Calculations with PBE in the unnamed code were performed for one candidate at a time, to identify which of 10 crystals of space group I4_1/amd that contain boron has a density of 2.742 g/cm³ within 0.100 g/cm³. For all candidates, the mean atomic mass is already known and is given in the following table.

| candidate | mean atomic mass (u) |
|---|---|
| BBr2 | 57 |
| TiB2 | 23 |
| CaB2 | 21 |
| SrB | 49 |
| B2C | 11 |
| Ga2B | 50 |
| Ir2B | 132 |
| BP2 | 24 |
| B2P | 18 |
| B | 11 |

Within crystals of space group I4_1/amd that contain boron, earlier results link a higher mean atomic mass to a higher density in most cases. The candidates were chosen on this basis.

The calculation for Ga2B, taken first, yields 5.631 g/cm³. Too high. Moving to a lower mean atomic mass, the next candidate is BP2 (24 u), which yields 3.317 g/cm³. A straight line through the last two results puts the target at a mean atomic mass of about 18 u. Of the remaining candidates, B2P (18 u) comes nearest and gives 2.801 g/cm³. This crystal meets the criterion, and the search stops here.